**Dependence of the in-plane stress of LiOsO3 (R-3c) on the biaxial strain in the (0001) plane**

This section determines the biaxial strain in the (0001) plane that brings the in-plane stress of LiOsO3 (R-3c) to -5.070 GPa, to within 0.900 GPa, using PBEsol as implemented in Quantum ESPRESSO. Calculations are available only at the settings -3, -1.5, +1.5 and +3 %.

A first calculation at +3 % gives a value of 8.057 GPa. It is established that more stretching needs more tensile stress. Since the value so far is too high, the search moved to -1.5 %, where the calculation gave -4.455 GPa. That result is within the tolerance, and the search is complete after two runs.